## Looking for the right band gap among crystals of space group P1

The question is which of 12 crystals of space group P1 reaches a band gap of 1.21 eV, give or take 0.10 eV. Each candidate gets its own PBEsol calculation in GPAW. Here is the formation energy of each candidate, from earlier calculations:

| candidate | formation energy (eV/atom) |
|---|---|
| Be2SiGeAsP3 | -0.293 |
| Li2Sb2Se3S | -0.671 |
| AlGaIn2S6 | -0.707 |
| MgHgSi2S5O | -0.828 |
| Si2As3PO14 | -1.686 |
| Li2AlGa2Ge | -0.197 |
| InAgTeSe | -0.287 |
| Li6Sb2Se3S3 | -0.887 |
| HfSiCO6 | -2.364 |
| Ag2Au3Pt5 | 0.045 |
| MgZnCd2Te2S2 | -0.662 |
| Si2GeSnO8 | -2.125 |

Earlier results for crystals of space group P1 show that those with a higher formation energy mostly have a smaller band gap. We can use that to guide the choice. We begin with AlGaIn2S6 and get a band gap of 1.39 eV. The value being too high, the search turns to MgZnCd2Te2S2, which has a higher formation energy (-0.662 eV/atom). Its calculated value is 1.20 eV. That matches the target of 1.21 eV within the tolerance, so this crystal is the one we wanted.